Of 11 crystals of four elements, the one whose Debye temperature equals 368.9 K to within 20.0 K is to be identified. Calculations are done singly, with MACE-MPA-0 using MACE 0.3.16.

For each candidate, the volume per atom is available from earlier work and is summarised here.

| candidate | structure | volume per atom (Å³) |
|---|---|---|
| Zn4TeSe2O | P-42m | 21.26 |
| CsLaTa2O6 | Fm-3m | 13.79 |
| Nb2Cr2CN | P2_1/m | 11.53 |
| TiVCrN3 | P3m1 | 8.83 |
| HfTi2Pb3O9 | P-3m1 | 13.29 |
| TiVCN | P4mm | 9.38 |
| AlCoCuIr | F-43m | 12.77 |
| HfNbCN | P3m1 | 11.58 |
| NbCr2WN2 | P4mm | 11.05 |
| ZrHf2Nb3N6 | P3m1 | 11.42 |
| ZnTl2SiS4 | C2/m | 23.04 |

In earlier work on crystals of four elements, crystals with a larger volume per atom have mostly shown a lower Debye temperature. The next candidate is chosen with this in mind.

Starting with ZrHf2Nb3N6, the result was 475.4 K.

The value lies above the target. The next calculation was for CsLaTa2O6, which has a larger volume per atom (13.79 Å³), and the result was 375.7 K.

This identifies the crystal in question, and no further candidates were examined.